Target: a minimum optical phonon frequency of 159.93 cm⁻¹, within 5.00 cm⁻¹, among 10 crystals of two elements. Each candidate is calculated separately with PET-MAD-S 1.6 in UPET 0.3.1. For each candidate, the volume per atom from earlier calculations is as follows.

```
candidate  structure  volume per atom (Å³)
ScCu2         I4/mmm                14.919
Th2Sn         I4/mcm                30.461
ThCd3       P6_3/mmc                24.709
GaSn           I-4m2                23.026
Nb8Au         I4/mmm                18.098
RhW           P4/mmm                14.636
Al2S3           R-3c                17.278
TiW             Cmmm                16.123
Si7C            P3m1                17.594
Sc2O3           Ia-3                11.877
```

In earlier results for crystals of two elements, volume per atom and minimum optical phonon frequency mostly move in opposite directions, with a larger volume per atom corresponding to a lower minimum optical phonon frequency. Candidates are chosen accordingly. The first candidate is RhW. Its minimum optical phonon frequency comes out as 148.22 cm⁻¹. Since the result falls short of the target, the search turns to Sc2O3, whose volume per atom is smaller, at 11.877 Å³. Its result is 161.01 cm⁻¹. With a deviation from 159.93 cm⁻¹ inside the tolerance, this crystal is the one sought.